# Tuning the band gap of AlGa2P3 (P3m1) by shear strain between [11-20] and [1-100]

Calculations with PBE in VASP are used to find the shear strain between [11-20] and [1-100] at which the band gap of AlGa2P3 (P3m1) comes to 1.58 eV, to within 0.01 eV. Calculations are available only at 0, +1.2, +2.4 and +3.6 %.

Starting at 0 %, the calculation gives 1.64 eV. A value that is too high at the very edge of the range leaves only one direction open. Accordingly, +1.2 % is tried next, with a result of 1.58 eV. This satisfies the tolerance. The search therefore ends, having required two runs in total.